Using VASP 6.6.1 with TPSS, we calculate the band gap of 15 crystals of space group P4/mmm, one at a time, until one reaches 0.560 eV within 0.100 eV. The geometries used here come from earlier relaxations with r2SCAN. The table below gives the known mean atomic mass of every candidate.

| candidate | mean atomic mass (u) |
|---|---|
| Rb2ScTlCl6 | 63 |
| Ca2TaBiO6 | 57 |
| ZrHfTi2N4 | 53 |
| ZrHfO4 | 56 |
| Zr3Pd5 | 101 |
| Ba2ScNbO6 | 51 |
| Sr2NbAlO6 | 39 |
| K3TaNb2O9 | 42 |
| K2PdCl4 | 47 |
| Rb2GaTlCl6 | 66 |
| KYHf2O6 | 58 |
| Ba2TaBiO6 | 76 |
| TiTaRu2 | 108 |
| ScNbPb2O6 | 65 |
| ScPb2PO6 | 59 |

Among crystals of space group P4/mmm, a higher mean atomic mass has mostly gone with a smaller band gap in earlier results. We use this to pick candidates. Starting with TiTaRu2, we obtain a band gap of 0.000 eV. The value is too low, and Zr3Pd5, having a lower mean atomic mass of 101 u, is therefore examined. It gives 0.000 eV. The result is below the target. Next is Ba2TaBiO6, with a lower mean atomic mass of 76 u, giving 0.000 eV. Since the value falls short, we try Rb2GaTlCl6, whose mean atomic mass is lower at 66 u. It gives 0.000 eV. The value is too low, and Ca2TaBiO6, having a lower mean atomic mass of 57 u, is therefore examined. It gives 0.000 eV. Since the value falls short, we try Ba2ScNbO6, whose mean atomic mass is lower at 51 u. It gives 0.626 eV. That matches the target of 0.560 eV, so this is the crystal sought.